Among 12 crystals that contain aluminium, one with a volume per atom of 11.304 Å³, within 0.600 Å³, was searched for by calculating candidates one by one with PET-OMat-S in UPET.

For every candidate, the mean atomic mass is available beforehand, as listed below.

| candidate | structure | mean atomic mass (u) |
|---|---|---|
| Al5Cu4Rh3 | Cmm2 | 58 |
| La2AlSi | Amm2 | 83 |
| Al2Pt | I4/mcm | 83 |
| LiAl2AgTe4 | I-4 | 85 |
| GaAl3N4 | I-42m | 26 |
| Ti2AlCu | P2_1/m | 47 |
| Al14NiPt | Cmmm | 39 |
| LuMgAl3In3 | P-4m2 | 78 |
| AlAu2 | P6_3/mmc | 140 |
| AlGaIn2SbP3 | Pmm2 | 68 |
| Al3Co4 | I4/mmm | 45 |
| Al5PtW2 | P4/mmm | 87 |

Guided by earlier results for crystals that contain aluminium, candidates were chosen on the basis that a higher mean atomic mass mostly goes with a larger volume per atom among them. We began with LiAl2AgTe4, whose volume per atom comes out as 30.992 Å³. With the value above the target, we turned to GaAl3N4, whose mean atomic mass is lower at 26 u, giving 10.924 Å³. At 10.924 Å³, GaAl3N4 satisfies the condition.